**Screening films with (11-20) faces that contain nitrogen for a target ionisation energy**

The task is to find which of 11 films with (11-20) faces that contain nitrogen has an ionisation energy of 5.674 eV, within 0.070 eV. We shall calculate the ionisation energy with PBE in GPAW, taking one candidate after another.

From earlier calculations we already know the band gap of each candidate:

```
candidate	crystal structure	film	band gap (eV)
YInN2(11-20)	R-3m	6.9 Å	0.167
CaHfPN(11-20)	R3m	7.0 Å	0.920
AlN(11-20)	wurtzite	7.8 Å	2.695
Al2InP2N(11-20)	P3m1	7.5 Å	1.157
In2AsN(11-20)	P3m1	3.9 Å	1.236
AlBPN(11-20)	P3m1	4.8 Å	1.441
Sc2AlInN4(11-20)	P3m1	6.9 Å	1.535
MgSnN2(11-20)	P-6m2	3.7 Å	0.327
AlCuNCl(11-20)	P3m1	4.9 Å	1.001
ZnSiN2(11-20)	R3m	6.2 Å	1.409
Sr2NF(11-20)	–	8 Å, F at the surface	0.552
```

Among films with (11-20) faces that contain nitrogen, a larger band gap has mostly gone with a higher ionisation energy in earlier results, and this helps us decide what to try next. We start with In2AsN(11-20), whose ionisation energy comes out as 5.033 eV. We are below the target, so we go to Sc2AlInN4(11-20), whose band gap is larger at 1.535 eV. This gives 4.453 eV. For Sc2AlInN4(11-20), the result moved away from the target, not towards it. The band gap clearly does not tell the whole story, so the search goes on. Since the value is too low, we look for a larger band gap. AlN(11-20) has 2.695 eV, and its result is 5.642 eV. The result is near enough to 5.674 eV, and this crystal is the one we wanted.